**Finding the biaxial strain in the (001) plane that gives KTaO3 (cubic perovskite) a specified minimum direct gap**

At which biaxial strain in the (001) plane does the minimum direct gap of KTaO3 (cubic perovskite) come to 2.715 eV, within 0.003 eV? Calculations with PBEsol, carried out in VASP 6.6.1, are used to answer this. The settings for which runs can be made are limited to -0.75, 0, +0.75 and +1.5 %. Values between or beyond these cannot be calculated.

The initial calculation at 0 % yields 2.706 eV.
The value is too low, and with only one run the direction is undetermined. The second run, at -0.75 %, gives 2.714 eV.
The target is thus met within the tolerance, and the search concludes after two runs.